The question is which of 12 crystals that contain germanium reaches a volume per atom of 24.045 Å³, to within 0.800 Å³. Each candidate is calculated in turn using LDA in CP2K 2026.2.

The following table gives the known mean atomic mass of each candidate.

```
candidate        structure  mean atomic mass (u)
ScGeSb3Te7            P3m1                   115
CoGe           zinc blende                    66
Mg2ZnGeO4           P4/mmm                    31
GeBi3SbTe7            P3m1                   143
Mg3ZnSi2Ge2N8           P1                    28
Si5GeN8                 Cc                    23
Zr2Si2GeSnN8            Pm                    39
Ga2GeTe4               R3m                   103
HgGeTeSe            P4/mmm                   120
Ge4Te3Se              C2/m                    94
Ni4Si3Ge                Pm                    49
GeSnTe4              P-3m1                   117
```

The choice was guided by earlier results for crystals that contain germanium, among which those with a higher mean atomic mass mostly also have a larger volume per atom. The first candidate is Mg2ZnGeO4, and its volume per atom comes out as 10.329 Å³. The result is below the target, so we choose a crystal with a higher mean atomic mass, namely Ga2GeTe4 (103 u). It gives 25.812 Å³. A straight line through the last two results suggests a mean atomic mass near 95 u. Of those remaining, Ge4Te3Se (94 u) is closest, and it gives 24.337 Å³. This crystal meets the target within the tolerance, which ended the search after three runs.